**Matching a set volume per atom across crystals of space group P4mm**

Among 11 crystals of space group P4mm, one with a volume per atom of 28.8 Å³ is sought. The tolerance is 0.7 Å³. Calculations run one by one with the unnamed code and PBE.

Already known for all candidates is the mean atomic mass. It appears in the table.

```
candidate	mean atomic mass (u)
Si3O2	23.25
AsTe2	110.04
BaPtPbSe3	129.42
InP	72.90
Mn2Te3S	87.46
SbSe5	86.10
SrScZn4B2	51.96
Sc2GaBiO2	66.77
HfWS3	91.70
BP2	24.25
BiS	120.52
```

The choice of candidate follows a rule for crystals of space group P4mm. In earlier results, a higher mean atomic mass mostly came with a larger volume per atom.

The search starts with BiS. The result is 22.9 Å³.

The result falls short. Next comes BaPtPbSe3, with a higher mean atomic mass of 129.42 u. The calculation gives 28.7 Å³.

This crystal is the one that was looked for.